The pressure is varied until the volume per atom of TiSnO3 (Amm2) equals 12.40 Å³ to within 0.06 Å³. Each run is a calculation with PBE in SIESTA. The set of admissible settings is restricted to 0, 2.5, 5 and 10 GPa.

The first run, at 2.5 GPa, gives 12.71 Å³. At this stage the result is too high. It is known that pressure lowers the volume per atom. The search therefore moves to 5 GPa, where the calculated value is 12.41 Å³. The result matches the target within the tolerance, and the workflow stops after two runs.